Band gap among crystals that contain boron

Goal: find, among 11 crystals that contain boron, a crystal whose band gap is within 0.200 eV of 1.130 eV. The band gap of each candidate is calculated separately with LDA in SIESTA 5.4.2. Known values of mean atomic mass for all candidates:

```
candidate    structure  mean atomic mass (u)
Al3InB2N6           Cm                    25
Al2BP3            Imm2                    26
MgAgBO3       P6_3/mmc                    32
BSe              P-3m1                    45
B4PN3               Cm                    15
In2BSbAs2         Imm2                    85
NbVBC              R3m                    42
AgSiB         P6_3/mmc                    49
BN         zinc blende                    12
Al3BN4              Cm                    18
GaB2P3            P3m1                    31
```

Within crystals that contain boron, earlier results link a higher mean atomic mass to a smaller band gap in most cases. Candidates are chosen with this in mind. Candidate 1, AgSiB, yields 0.000 eV. That is too low, so a crystal with a lower mean atomic mass comes next: GaB2P3, with a mean atomic mass of 31 u. It gives 0.000 eV. Since the value is below the target, the next candidate has a lower mean atomic mass: Al3BN4 at 18 u, giving 4.184 eV. Joining the last two results by a straight line gives a mean atomic mass of roughly 27 u. Among those left, Al2BP3 is nearest at 26 u. It yields 0.719 eV. Linear estimate from the last two results: a mean atomic mass of about 25 u. Nearest remaining candidate: Al3InB2N6 (25 u). Result: 1.095 eV. This value matches the target of 1.130 eV within the tolerance, so the search ends with this crystal.